# A target longitudinal speed of sound among crystals of space group Fmm2

Which of 8 crystals of space group Fmm2 has a longitudinal speed of sound of 5.838 km/s, within 0.080 km/s? We calculate longitudinal speed of sound for one candidate at a time, at the PBE level with VASP.

Below, the candidates are listed with their known mean atomic mass.

```
candidate     mean atomic mass (u)
Be6BiAsP2                     40.0
Mg2Zn2TeSe3                   68.0
Zn3CdTe2Se2                   90.2
MgZnCd2Se2S2                  67.1
Ca2Cd2SbAsI2                  94.4
Al3GaSb2As2                   68.0
Na3SbSe2S2                    51.6
ZnCd3Te2Se2                  102.0
```

The choice of candidates relies on a trend from earlier results for crystals of space group Fmm2: a higher mean atomic mass mostly goes with a lower longitudinal speed of sound.

We begin with ZnCd3Te2Se2, obtaining 3.416 km/s.

Since the value is too low, Na3SbSe2S2 is tried next, having a lower mean atomic mass of 51.6 u. It yields 2.920 km/s.

With Na3SbSe2S2, the rule of thumb based on mean atomic mass fails, and the result moves away from the target. The search continues. Next is Be6BiAsP2, whose mean atomic mass of 40.0 u is lower. Its result is 5.805 km/s.

Matching the target of 5.838 km/s, this crystal is the one sought, found after three runs.